Which of 10 crystals that contain molybdenum has a longitudinal speed of sound of 6.034 km/s? A deviation of up to 0.080 km/s is accepted. The longitudinal speed of sound is computed with HSE06 in the unnamed plane-wave code, for one crystal after another.

The following table lists the mean nearest-neighbour distance of each candidate. These values come from earlier calculations.

| candidate | mean nearest-neighbour distance (Å) |
|---|---|
| Ti3MoN4 (P-6m2) | 2.12 |
| Al5Mo (R32) | 2.71 |
| TiMoN (Imma) | 2.03 |
| V2FeMo (Heusler) | 2.55 |
| Pt4Mo (I4/m) | 2.73 |
| Ni2Mo (Immm) | 2.51 |
| Mo3As2P (P-62c) | 2.49 |
| TaW2Mo3 (P4/mmm) | 2.73 |
| NbWMo2 (P4/mmm) | 2.75 |
| NbMo3 (Immm) | 2.73 |

Among crystals that contain molybdenum, a larger mean nearest-neighbour distance mostly goes with a lower longitudinal speed of sound. The search uses this to choose the next candidate. The first calculation is for NbMo3. The longitudinal speed of sound is 6.458 km/s. The value exceeds the target. A crystal with a larger mean nearest-neighbour distance is chosen next: NbWMo2, at 2.75 Å. It gives 5.988 km/s. This is the crystal the search was looking for. It was found after two runs.